Calculations with PET-MAD-S 1.6, done in UPET, are used to find the strain along [1-100] under uniaxial stress at which the density of Sr3MgPtO6 (R-3c) comes to 6.49 g/cm³, within a tolerance of 0.01 g/cm³. For reference, the available settings are -1.6, -0.8, 0, +0.8 and +1.6 %, and no others.

The first run, at 0 %, gives 6.44 g/cm³.

So far the result is too low, and stretching a crystal usually lowers its density. The search therefore continues with -1.6 %, and the value becomes 6.49 g/cm³.

The value is now close enough to 6.49 g/cm³, and the search ends after two runs.